The aim is to find the biaxial strain in the (001) plane at which the volume per atom of Ga2O3 (Pbcn) reaches 9.520 Å³, to within 0.030 Å³. This is answered with SevenNet-0 calculations in SevenNet. Calculations can be run only at the following settings: -2.4, -1.2, 0, +1.2 and +2.4 %.

The search begins at 0 %, where the value is 9.800 Å³. The value so far is too high. Since stretching a crystal usually gives it more volume, the next setting lies on the side this indicates, and -1.2 % gives 9.670 Å³.

The last two points, joined by a straight line, meet the target at around -2.6 %. Taking the nearest available setting, -2.4 %, the result is 9.539 Å³. With this the target of 9.520 Å³ is met to within tolerance, and no further runs are needed.

The runs described above are listed in the table below in the order in which they were carried out.

\begin{tabular}{lr}
\hline
strain (\%) & volume per atom (Å³) \\
\hline
0 & 9.800 \\
-1.2 & 9.670 \\
-2.4 & 9.539 \\
\hline
\end{tabular}